The aim is to identify the shear strain between [0001] and [11-20] for which ZnSiN2 (R-3m) exhibits a mean nearest-neighbour distance of 1.990 Å within 0.001 Å. The calculations employ SevenNet-0 as implemented in SevenNet 0.13.0. In the present work, only the settings 0, +1.8, +3.6 and +5.4 % were accessible to calculation.

The first run, at 0 %, gives 1.999 Å. A result that is too high at the outermost setting leaves only one direction open. The subsequent run therefore used +1.8 %, for which the value was 1.990 Å. This value lies within the tolerance, and the search therefore ends after two runs.